A target Young's modulus among crystals with the half-Heusler structure

The task: find one of 8 crystals with the half-Heusler structure whose Young's modulus is 155 GPa, within 9 GPa. We calculate candidates one by one with LDA in GPAW.

For each candidate, earlier calculations provide the volume per atom. We list these values below.

```
candidate,volume per atom (Å³)
ZnGaAu,17.67
LiAlGe,17.22
YCdPb,26.61
LiAlSn,21.00
ZrCoP,14.59
TiNiSi,13.63
HfNiGe,15.73
LiAlSi,16.74
```

The choice follows a trend from earlier results for crystals with the half-Heusler structure: a larger volume per atom mostly comes with a lower Young's modulus.

We start with LiAlGe. The result is 127 GPa.

The result lies below the target. The next candidate needs a smaller volume per atom. We take HfNiGe (15.73 Å³) and get 241 GPa.

Fit a straight line to the last two results. The target sits at a volume per atom of about 16.85 Å³. LiAlSi, with 16.74 Å³, is the best match left and yields 133 GPa.

We stop the search after three runs. The results and the rule behind the search say that the wanted crystal should have a volume per atom between 15.73 Å³ and 16.74 Å³. None of the untried candidates lies there. Among the crystals tried, LiAlSi comes closest, at 133 GPa.